Here we search for the thickness of a film with (111) faces that gives Al3Cu (Cu3Au type) a work function of 4.10 eV, with a tolerance of 0.01 eV, by running PBEsol calculations in Quantum ESPRESSO. Runs are available at 4.5, 6.7, 9 and 11.2 Å and at no other settings.

Starting at 11.2 Å, the calculation returns 4.01 eV. The value from the first run, made at the end of the range, is too low. The remaining settings all lie on one side, so 6.7 Å comes next. It yields 4.18 eV. The target lies between the results at 6.7 Å and 11.2 Å, so we try 9 Å, which lies between them. It gives 4.10 eV. That result is close enough to 4.10 eV, and we can stop.